To find the share of Zn replaced by Cd that brings the mean nearest-neighbour distance of MgZn4O5 (Cm) to 2.1005 Å within 0.0070 Å, runs with PBEsol in VASP are made at several settings. Runs could be performed at 0, 25, 50, 75 and 100 % and at no other settings.

Starting at 0 %, the value obtained is 1.9693 Å. With the first run placed at the extreme end of the range and its result too low, the search could only move in one direction. 25 % was therefore tried next, giving 1.9915 Å. Further along, at 50 %, the value becomes 2.0120 Å, the previous step having been too short. The last step went the right way but not far enough, so the next run is at 75 %, further on. It gives 2.0367 Å. Going further in the same direction, a run at 100 % gives 2.1053 Å. The target is reached at 100 %, which gives 2.1053 Å. An interpolation between the runs puts exactly 2.1005 Å at about 98.3 %.

For reference, the following table gathers every run described above in the sequence in which it was made.

```
share replaced (%)  mean nearest-neighbour distance (Å)
0                                                1.9693
25                                               1.9915
50                                               2.0120
75                                               2.0367
100                                              2.1053
```